### On the choice of biaxial strain in the (100) plane that gives YCuSe2 (P2_1/c) a desired density

Calculations with PET-OMat-S+D3(BJ) in UPET are used to determine the biaxial strain in the (100) plane at which YCuSe2 (P2_1/c) attains a density of 6.29 g/cm³, to within 0.02 g/cm³. The search is confined to the settings -3, -1.5, 0, +1.5 and +3 %, since these are the only ones at which a run can be made.

The first run, at 0 %, gives 6.37 g/cm³. It is known that stretching a crystal usually lowers its density. With the current value too high, this fixes the side on which the search must continue, and the run with +3 % returned 6.21 g/cm³. Taking the last two results as lying on a straight line gives an estimate of about +1.5 % for the target. The closest setting available is +1.5 %, where the calculation gives 6.29 g/cm³. That is close enough to 6.29 g/cm³, so no further run is needed.